We search 16 crystals that contain sulfur for a density of 4.278 g/cm³, within 0.200 g/cm³, calculating one candidate at a time with CHGNet 0.3.0 in the chgnet package.

The following list gives the known mean atomic mass for all candidates.

| candidate | mean atomic mass (u) |
|---|---|
| MoSO (half-Heusler) | 48 |
| Mg2SeS (P-4m2) | 40 |
| NaBiS2 (R-3m) | 74 |
| MnSO4 (Cmcm) | 25 |
| Li2S (antifluorite) | 15 |
| Pb7SeS6 (C2/m) | 123 |
| AlAgS2 (I-42d) | 50 |
| CdHgS2 (P3m1) | 94 |
| Zn4SeS3 (P3m1) | 55 |
| Hg4TeSeS2 (P-4m2) | 134 |
| Al2S3 (R-3) | 30 |
| K2S (antifluorite) | 37 |
| NbCrS2O10 (P4) | 26 |
| GaAuTeS (R3m) | 107 |
| ZnCd5S6 (P3m1) | 68 |
| Pb2TeS (R-3m) | 144 |

Among crystals that contain sulfur, a higher mean atomic mass has mostly gone together with a higher density in earlier results. This trend, which we apply only within crystals that contain sulfur, guides our choice.

We start with CdHgS2 and obtain a density of 5.881 g/cm³.

Since the result is above the target, we turn to a crystal with a lower mean atomic mass, namely Zn4SeS3 (55 u). It gives 4.312 g/cm³.

This is the crystal we were looking for, so the search ends here after two runs.